The task is to find which of 15 crystals that contain sulfur reaches an effective hole mass of 0.91 mₑ ±0.03 mₑ. Candidates are run one by one with RPBE in GPAW. All structures had been relaxed with PBEsol before these runs. The band gap of every candidate is already known from previous calculations:

| candidate | structure | band gap (eV) |
|---|---|---|
| GeSeS | C2 | 1.84 |
| MgS | rock salt | 2.96 |
| Ge2Pb4TeSe4S | Amm2 | 0.60 |
| In2SeS | Pmn2_1 | 0.65 |
| Au3AsS3 | R3c | 1.56 |
| NbAgSO2 | Ima2 | 1.13 |
| CdS | zinc blende | 1.33 |
| InPS4 | I-4 | 2.48 |
| Mg2Pb4TeSe4S | Amm2 | 0.69 |
| Au3SbS3 | R3c | 1.03 |
| LaPS4 | I-4 | 1.55 |
| MgPb2SeS2 | P-3m1 | 0.41 |
| YPS4 | I-4 | 1.56 |
| Cs2Pt3Se2S2 | Fmm2 | 1.47 |
| BeS | zinc blende | 4.06 |

Going by past results for crystals that contain sulfur, those with a larger band gap mostly show a larger effective hole mass, and the candidate is chosen accordingly.

The first candidate is NbAgSO2, with an effective hole mass of 0.78 mₑ. Fell short. Next, Au3AsS3, whose band gap is larger at 1.56 eV, gives 0.92 mₑ. It matches 0.91 mₑ, which ends the search after two runs.